**Which pressure gives TaGeSnC (P3m1) the density we want?**

The task is to find the pressure at which TaGeSnC (P3m1) has a density of 8.120 g/cm³, within 0.030 g/cm³, using PET-MAD-S 1.6 calculations in UPET. Here the choice is restricted: a run can be set up at 0, 2, 4 and 6 GPa, but nowhere else.

A first calculation is made at 2 GPa. It returns 8.318 g/cm³.

It is well established that pressure raises the density. Given that the current value is too high, 0 GPa is the natural next choice, and it yields 8.131 g/cm³.

Close enough: the search is complete.